Searching among crystals that contain indium for a chosen band gap

We seek a crystal with a band gap of 1.078 eV, within 0.090 eV, among 12 crystals that contain indium. Each candidate is calculated in turn with G0W0@PBE, using ABINIT 10.8.3. The atomic positions and cell shapes had been optimised with PBEsol in advance.

The candidates and their known mean atomic masses are listed below.

| candidate | mean atomic mass (u) |
|---|---|
| NaInBrCl (P4mm) | 63.29 |
| AlInP2 (P-4m2) | 50.94 |
| Ga2InAsP2 (P3m1) | 65.19 |
| InAlN2 (P4/mmm) | 42.45 |
| GaInAsP (Pmm2) | 72.61 |
| AlIn2AsP2 (Cm) | 65.58 |
| GaIn2P3 (P3m1) | 65.38 |
| Al2InAsP2 (P3m1) | 50.94 |
| NbInO4 (P-4m2) | 45.29 |
| InF3 (P-3m1) | 42.95 |
| Al2InAs2P (Cm) | 58.27 |
| InAlN2 (P-4m2) | 42.45 |

Earlier work on crystals that contain indium links the mean atomic mass to the band gap inversely. Where the mean atomic mass is higher, the band gap mostly falls. This guides the selection.

The first candidate is Al2InAs2P. Its band gap comes out as 1.865 eV.

Since the result is too high, a candidate with a higher mean atomic mass is chosen. Ga2InAsP2 has a mean atomic mass of 65.19 u and gives 1.135 eV.

This is the crystal that was looked for. No further candidate needs to be examined.